Tuning the volume per atom of In4SbAs3 (Amm2) by biaxial strain in the (001) plane

For In4SbAs3 (Amm2), the biaxial strain in the (001) plane is sought at which the volume per atom equals 28.930 Å³ to within 0.060 Å³. The runs use PBEsol+D3 in SIESTA. Calculations can be done at -4.5, -3, -1.5 and 0 % and at no other setting.

The first run, at -4.5 %, gives 28.471 Å³. It is known that stretching a crystal usually gives it more volume. With the current value too low, the search continues at -3 %, which yields 28.916 Å³. The result lies close enough to 28.930 Å³, so the search stops after two runs.